The search described below seeks the strain along [001] under uniaxial stress at which Mg2SeS (P-4m2) has a transverse strain of -0.33 %, within 0.07 %, with every run done with LDA in SIESTA. Runs are available at -1.6, -0.8, +0.8 and +1.6 % and at no other settings, which means the setting in question can only be one of these.

A first calculation at +1.6 % yields -0.66 %.

It is known that a crystal that is stretched in one direction usually shrinks across it. With the current value too low, this pointed the search toward +0.8 %, and the run there gave -0.33 %. This lies within the tolerance, so the search ends here after two runs.